This page records a search among 12 crystals of two elements for a band gap of 1.047 eV (tolerance 0.070 eV). Each candidate was calculated individually with WC as implemented in FLEUR. The crystal structures used here had previously been relaxed with HSE06.

For every candidate, the mean atomic mass is known beforehand and given below.

```
candidate	structure	mean atomic mass (u)
SnS2	Fd-3m	60.94
ZrO2	rutile	41.07
SnO2	rutile	50.24
Mg2C	antifluorite	20.21
CdBr2	fluorite	90.74
BaO2	I4/mmm	56.44
SiC	P6_3mc	20.05
NaO	P4_2/mnm	19.49
CdTe	wurtzite	120.00
KO	P4_2/mnm	27.55
ZnTe	wurtzite	96.49
BeTe	zinc blende	68.31
```

Within crystals of two elements, the mean atomic mass and the band gap have mostly moved in opposite directions in earlier results, those with a higher mean atomic mass having a smaller band gap. The next candidate is chosen accordingly.

The value obtained for SiC, the starting candidate, is 2.153 eV. To lower the result, a candidate with a higher mean atomic mass is needed. SnS2, at 60.94 u, gives 1.201 eV. Linear estimate from the last two points: target at a mean atomic mass of about 67.55 u. Closest remaining candidate: BeTe, at 68.31 u. Result: 1.863 eV. With BeTe, the result departed from the target despite the rule of thumb. Other factors besides the mean atomic mass evidently play a part, and the search goes on. The next candidate is ZnTe, selected for its higher mean atomic mass of 96.49 u, since the previous value was too high. Its result is 1.058 eV. This crystal meets the target within the tolerance and is the one sought.